The question is which of 11 crystals that contain gallium has a mean nearest-neighbour distance within 0.0200 Å of 2.4999 Å. PET-OMat-S+D3(BJ) calculations in UPET are done for one candidate at a time.

For all candidates the mean atomic mass is known in advance. The values are:

```
candidate,structure,mean atomic mass (u)
GaIn2N3,I-4m2,56.90
GaInSeS,P-6m2,73.89
Ga4PN3,Imm2,43.99
GaInP2,P-4m2,61.62
Al3Ga3AsP5,P3m1,43.33
GaInP2,Pmn2_1,61.62
Ga3AlAs4,Pmm2,66.98
Al6GaAs7,I-4m2,54.00
Al3Ga5S8,P3m1,42.88
YSc2Ga3N6,C2,39.34
GaIn2As3,I-4m2,87.35
```

The choice was guided by earlier results for crystals that contain gallium, in which a higher mean atomic mass mostly comes with a larger mean nearest-neighbour distance.

The search begins with GaIn2N3, which gives 2.0734 Å.

Since the value is too low, the next candidate should have a higher mean atomic mass. GaIn2As3 (87.35 u) is chosen and gives 2.5651 Å.

Since the value is too high, the next candidate should have a lower mean atomic mass. GaInSeS (73.89 u) is chosen and gives 2.5127 Å.

With this result the search is complete: this crystal is the one required.